To identify which of 13 crystals that contain selenium had a formation energy of -0.4875 eV/atom within 0.0300 eV/atom, the candidates were calculated individually with PBE+D3(BJ) in VASP. For each candidate, the volume per atom obtained in earlier calculations is listed in the table that follows.

| candidate | structure | volume per atom (Å³) |
|---|---|---|
| InSb2Se4Br | C2/m | 27.0 |
| TiPt2Se4S2 | Cm | 19.9 |
| YTaSe6 | Pm | 22.8 |
| Sb4Te5Se | P2/m | 30.6 |
| In2SeS | P2_1/m | 24.6 |
| Pt3SnSe2S6 | P3m1 | 19.3 |
| Ta2W2Se3S5 | P3m1 | 19.0 |
| MgSeO | R3 | 14.6 |
| Pt3Se2S4 | P-3m1 | 18.0 |
| GeSnSe4 | P2/m | 23.8 |
| AlInTeSe2 | R3m | 24.6 |
| Sn2Se3S | C2/m | 24.8 |
| HfPdTe2Se2 | Pm | 23.9 |

In earlier results for crystals that contain selenium, crystals whose volume per atom was larger mostly also had a higher formation energy. Candidates were chosen with this in mind.

The first candidate was YTaSe6, whose formation energy came out as -0.8753 eV/atom. As the value fell short of the target, the next candidate was InSb2Se4Br, whose volume per atom was larger at 27.0 Å³. The result was -0.4627 eV/atom. This result identified the crystal that had been sought, after two runs.